## Screening crystals that contain sodium by band gap

Calculations with HSE06 in VASP 6.6.1 are used to find which of 10 crystals that contain sodium reaches a band gap of 2.4 eV, within 0.2 eV. We go through the candidates one by one. The crystal structures were relaxed beforehand with PBEsol, a different method from the one used for these values.

The table below gives the mean atomic mass of each candidate, which is known in advance.

```
candidate     structure  mean atomic mass (u)
Na2Se      antifluorite                 41.65
Na2CaZrS4            Pc                 38.19
Na3LiS4           P-6m2                 25.52
NaSbSeO             R3m                 59.93
Na2NbBiO6            R3                 44.39
NaLi3B4O8            P1                 13.44
K2NaAlF6          Fm-3m                 24.22
NaNiF3             Cmcm                 27.74
KNa2AsO4          I-42m                 28.00
KNaI2              R-3m                 78.97
```

Among crystals that contain sodium, a higher mean atomic mass has mostly gone with a smaller band gap in earlier results. This helps us decide which candidate to try. Our first calculation is for NaLi3B4O8. The band gap is 6.7 eV. Too high. To bring the value down, we move to a higher mean atomic mass. The next candidate is Na2NbBiO6 with 44.39 u, and it gives 2.5 eV. This is within the tolerance of the target, so this crystal is the one we were looking for.